Candidates from crystals of space group P-3m1 that contain arsenic with a prescribed volume per atom

This section describes a search among 9 crystals of space group P-3m1 that contain arsenic for a volume per atom of 33.9 Å³ (tolerance 0.5 Å³). Candidates were calculated sequentially with PBE in the unnamed plane-wave code.

The candidates and their known mean atomic mass are as follows.

```
candidate  mean atomic mass (u)
K2As3                      60.6
Sc2As3Se3                  68.9
AlAs4                      65.3
As3P2                      57.3
Al2As3                     55.7
As                         74.9
B5As2                      29.1
GaAs2                      73.2
AlAs5                      66.9
```

Earlier results for crystals of space group P-3m1 that contain arsenic show that those with a higher mean atomic mass mostly have a larger volume per atom, and this trend was used to guide the choice of candidates.

The first calculation, for Sc2As3Se3, yields a volume per atom of 27.6 Å³. Since the result is too low, a candidate with a higher mean atomic mass was selected, namely As (74.9 u), which gives 33.9 Å³. This crystal meets the requirement, and no further candidates were examined.